The aim was to find the shear strain between [1-100] and [11-20] at which the mean nearest-neighbour distance of ReW2MoS8 (P-6m2) reached 2.396 Å, within 0.001 Å. This was determined by calculations with rev-vdW-DF2 in Quantum ESPRESSO 7.5. At no setting other than 0, +1.5, +3 and +4.5 % was a run possible.

The run at 0 % came first and gave 2.412 Å. The value from the first run was too high, and that run had already used a setting at the limit of the range. This left settings on one side only. The run with +1.5 % gave 2.406 Å. The straight line through the two most recent results crossed the target near +4.0 %. At +4.5 %, the nearest available setting, the result was 2.396 Å. The result lay within the tolerance around the target of 2.396 Å, so no further run was made.